Sought is the biaxial strain in the (10-10) plane at which MnS (R-3m) has a maximum atomic spin moment of 3.97 μB (within 0.01 μB). Calculations with PBEsol in Quantum ESPRESSO are used for this. Only the settings -1.5, 0, +1.5 and +3 % can be used for the runs.

The first run is made at +1.5 %, and 4.00 μB is obtained. The result is too high, and the direction cannot be told from a single run. At −1.5 %, 3.93 μB is then found. About +0.2 % is obtained as a linear estimate from the last two runs. 0 % is the nearest setting available, and 3.97 μB is found there. The target of 3.97 μB is reached within the tolerance. No further settings were tried.